Question: which of 9 crystals of four elements has a bulk modulus of 55.6 GPa, within 5.0 GPa? We calculate the bulk modulus with MACE-MPA-0 in MACE, one candidate at a time. For every candidate, the mean nearest-neighbour distance is available from earlier calculations. They are listed below.

| candidate | structure | mean nearest-neighbour distance (Å) |
|---|---|---|
| Al4BiSbAs2 | R3m | 2.541 |
| PdPtBiSb | P3m1 | 2.784 |
| Cd4SnTeS4 | R3m | 2.797 |
| Ta5NbC2N | P1 | 2.174 |
| InB2As2P | P3m1 | 2.109 |
| CdHg2Se2S | Imm2 | 2.635 |
| Ba3ZrHfO7 | I4mm | 2.278 |
| EuCd2SbAs | P3m1 | 2.895 |
| CoNi6IrSi8 | Pm | 2.295 |

Earlier results for crystals of four elements show that those with a larger mean nearest-neighbour distance mostly have a lower bulk modulus. That guides the choice here. The first run, for PdPtBiSb, gives 102.5 GPa. The result is above the target, so we move to a larger mean nearest-neighbour distance. EuCd2SbAs has 2.895 Å and gives 45.4 GPa. A linear estimate puts the required mean nearest-neighbour distance at about 2.875 Å. Among the remaining crystals Cd4SnTeS4, at 2.797 Å, is nearest. Its result is 58.3 GPa. So this is the crystal we were looking for.